To find which of 12 crystals that contain palladium reaches a Debye temperature of 443.6 K within 10.0 K, the candidates are calculated in turn with MACE-MPA-0 in MACE.

Previous calculations have determined the volume per atom of each candidate. These values are collected in the table below.

| candidate | structure | volume per atom (Å³) |
|---|---|---|
| Sc2PdPtSb2 | P-4m2 | 21.567 |
| PdO2 | I4_1/amd | 12.984 |
| AgHg4Pd4 | I4/mmm | 18.402 |
| CuPd2Sn | Pmm2 | 15.909 |
| MnCoPdPt | Pmm2 | 14.189 |
| TiPdPt2 | P4mm | 15.474 |
| Ni3Pd | C2/m | 12.124 |
| In4Pd | Ccce | 24.494 |
| NiPd5Ge3 | Amm2 | 14.962 |
| NiPd2RuSi8 | Cm | 15.255 |
| NiPdIr2Si3Ge | Pm | 14.389 |
| Co3PdSi4 | R3 | 11.531 |

The choice of candidates is guided by earlier results for crystals that contain palladium: there, a larger volume per atom mostly comes with a lower Debye temperature. The search begins with CuPd2Sn, which gives 239.4 K. Since the value is too low, a candidate with a smaller volume per atom is chosen next. This is Co3PdSi4, whose volume per atom is 11.531 Å³, and its result is 525.2 K. By a straight line through the two latest results, the target lies near a volume per atom of 12.781 Å³. So next is PdO2, at 12.984 Å³: 387.1 K. The last two results, joined by a straight line, meet the target at a volume per atom of about 12.390 Å³. Of the remaining crystals, Ni3Pd (12.124 Å³) is closest. It gives 420.4 K. At this point the workflow stops. The rule used to choose candidates, together with the results gathered, places the wanted volume per atom between 11.531 Å³ and 12.124 Å³. None of the candidates not yet computed has a value in that interval, so no further run is started. The nearest result was that of Ni3Pd, 420.4 K.